Search among 8 crystals of space group I4/mmm for a transverse speed of sound of 1.7 km/s within 0.2 km/s, calculating one candidate at a time with PET-MAD-S 1.6+D3(BJ) in UPET.

Candidates and their known mean atomic mass:

| candidate | mean atomic mass (u) |
|---|---|
| CsRb4Ca2As3 | 78 |
| Sc4GaN5 | 32 |
| YSc4N5 | 34 |
| Ca4CI4 | 76 |
| Ca4CBr4 | 55 |
| Cs4RbCa2As3 | 92 |
| Sc4AlN5 | 28 |
| Cs5Ca2As3 | 97 |

Earlier results for crystals of space group I4/mmm show that those with a higher mean atomic mass mostly have a lower transverse speed of sound. This guides the choice.

First candidate: Ca4CBr4, transverse speed of sound 2.7 km/s.

This is too high, so a crystal with a higher mean atomic mass is taken next: CsRb4Ca2As3, whose mean atomic mass is 78 u. It gives 2.0 km/s.

By a straight line through the last two points, the target lies near 88 u in mean atomic mass. Cs4RbCa2As3 (92 u) is nearest and gives 1.8 km/s.

Done: Cs4RbCa2As3 gives 1.8 km/s, in three runs.